The aim is to identify, among 14 crystals of space group Cm that contain oxygen, one whose volume per atom equals 12.906 Å³ within 0.200 Å³. Each candidate is calculated separately in MACE using MACE-MPA-0. Each candidate is listed below with its previously known mean atomic mass.

| candidate | mean atomic mass (u) |
|---|---|
| ZrTiSnPb3O9 | 68.2 |
| In2Cd3SiO8 | 51.6 |
| Mg2GeSe2O2 | 44.5 |
| AlBi3O6 | 75.0 |
| ZrHfSiGeO8 | 41.5 |
| Mg2ZnCdCu2O6 | 37.5 |
| InBiO3 | 74.4 |
| Mg2Zn5CdO8 | 38.5 |
| ScFeBi2O6 | 61.5 |
| Al4B2O | 20.8 |
| Zn3Al2GaIn3O12 | 40.8 |
| LiZrTiBiO6 | 45.1 |
| Sc2TiSiO7 | 25.3 |
| Zn3BeO4 | 33.6 |

Previous results for crystals of space group Cm that contain oxygen suggest that the volume per atom is mostly larger when the mean atomic mass is higher, and the candidates are chosen accordingly.

Calculated first, Zn3BeO4 gives a volume per atom of 10.948 Å³. With the value too low, LiZrTiBiO6 is chosen next for its higher mean atomic mass of 45.1 u. The calculation returns 15.443 Å³. Linear estimation from the two latest results points to a mean atomic mass near 38.6 u. The remaining candidate closest to this is Mg2Zn5CdO8 (38.5 u), for which the result is 12.850 Å³. With this result inside the tolerance, the crystal sought has been found after three runs.